Which biaxial strain in the plane normal to [110] gives the wanted minimum direct gap for Be2C (Fm-3m)

The minimum direct gap of Be2C (Fm-3m) should come to 3.5 eV, within 0.1 eV. I search over the biaxial strain in the plane normal to [110], with PBEsol in the unnamed code. I have no settings other than 0, +2.03, +2.77 and +4.26 % to work with.

I start at 0 %. It gives 4.1 eV. I started at one end of the available settings and the value was too high. Every remaining setting lies on one side. With +2.77 % the value is 3.5 eV. That meets the target of 3.5 eV, and I end the search.